## Finding the strain along [11-20] under uniaxial stress that sets the minimum direct gap of WS2 (P6_3/mmc)

For WS2 (P6_3/mmc), the strain along [11-20] under uniaxial stress is adjusted until the minimum direct gap comes to 1.94 eV, within 0.01 eV. The minimum direct gap is calculated with GFN1-xTB in tblite. Runs are available only at 0, +1, +2 and +3 %.

Starting at 0 %, the calculation gives 2.15 eV. The starting setting was the most extreme one available. Its value exceeded the target. Settings on the far side do not exist, so the search moved the other way. With +1 %, the value is 2.08 eV. A linear estimate from the last two runs puts the target near +3.0 %. The closest setting is +3 %, which gives 1.94 eV. The target is met at +3 %, with 1.94 eV.